Which biaxial strain in the (0001) plane brings the mean nearest-neighbour distance of Ge3N4 (P6_3/m) to 1.841 Å? We accept anything within 0.001 Å. To find out, we run SevenNet-0 in SevenNet. The catch is that runs exist for -1.2, 0, +1.2 and +2.4 % and for nothing in between.

Start with 0 %. The value comes out at 1.852 Å. Right now we are too high. From physics, stretching a crystal usually moves its atoms apart. So the next run should use -1.2 %. That run gives 1.841 Å. That is close enough to the target. The search took two runs.